Among 12 crystals that contain magnesium, I looked for one with a volume per atom of 12.8 Å³, within 0.8 Å³, calculating one at a time with r2SCAN in VASP.

Here are the known values of the mean atomic mass for all the candidates.

| candidate | structure | mean atomic mass (u) |
|---|---|---|
| Mg3MoN4 | Pmn2_1 | 28.11 |
| MgO | R3m | 20.15 |
| MgCu2 | cubic Laves | 50.47 |
| MgSe | rock salt | 51.64 |
| MgTe | wurtzite | 75.95 |
| MgSi | Cmcm | 26.20 |
| Mg2C3 | C2/m | 16.93 |
| Mg3BiSb | P3m1 | 80.73 |
| MgGeSb2 | P-4m2 | 85.11 |
| MgC2 | P4_2/mnm | 16.11 |
| MgO | rock salt | 20.15 |
| MgAu3 | Cu3Au type | 153.80 |

For crystals that contain magnesium, previous results suggest that the mean atomic mass and the volume per atom mostly rise together. Candidates with a higher mean atomic mass should therefore have a larger volume per atom, and I chose on that basis. I started with MgTe, which gave 33.7 Å³. That is too high, so the next candidate needed a lower mean atomic mass: MgC2, with 16.11 u. It gave 12.6 Å³. Since this is within the tolerance, this crystal is the answer, found after two runs.